Search for the pressure that sets the lattice parameter b of Co2Sn3Pb (Fmm2)

This section searches for the pressure that gives Co2Sn3Pb (Fmm2) a lattice parameter b of 8.80 Å, with a tolerance of 0.01 Å. All runs use HISS+SOC, as implemented in the unnamed plane-wave code. The available settings are limited to 0, 2, 4, 6 and 8 GPa.

At 0 GPa, the first run yields 8.93 Å.

So far the value is too high. The next setting, 4 GPa, is chosen on the side indicated by the fact that pressure usually shortens the lattice parameters, and it gives 8.83 Å.

From a linear estimate through the last two points, the target lies at about 5.2 GPa. The run at the nearest available setting, 6 GPa, gives 8.79 Å.

The target value 8.80 Å is reached within the tolerance, which ends the search.